The lattice parameter c of Li2TaSbO6 (R3) depends on the pressure, and MACE-MPA-0 runs in MACE 0.3.16 are used to find where it reaches 13.573 Å, within 0.010 Å. The set of permitted settings is limited to 0, 3, 6, 9 and 12 GPa.

The search starts at 0 GPa, where the result is 13.838 Å. The result is too high, and because pressure usually shortens the lattice parameters, the search moves to 3 GPa. This run gives 13.765 Å. The linear estimate from the last two runs is about 10.9 GPa. The run at 12 GPa, the closest available setting, gives 13.575 Å. This is within the tolerance of the target, and the search ends after three runs.

The table below lists all runs described above, in the order in which they were made.

| pressure (GPa) | c (Å) |
|---|---|
| 0 | 13.838 |
| 3 | 13.765 |
| 12 | 13.575 |